The biaxial strain in the (110) plane that gives Ca3Pb (Cu3Au type) a chosen in-plane stress

For Ca3Pb (Cu3Au type), the aim is to locate the biaxial strain in the (110) plane at which the in-plane stress equals 1.3 GPa within 0.2 GPa. The runs below were done with PBEsol in GPAW. For this question the available runs cover -2, -1, +1 and +2 % only.

A first calculation at +1 % returns 0.7 GPa.

Given that more stretching needs more tensile stress, a result that is too low calls for a move toward +2 %. The run there gives 1.4 GPa.

With this the result falls inside the tolerance, so no further runs are needed.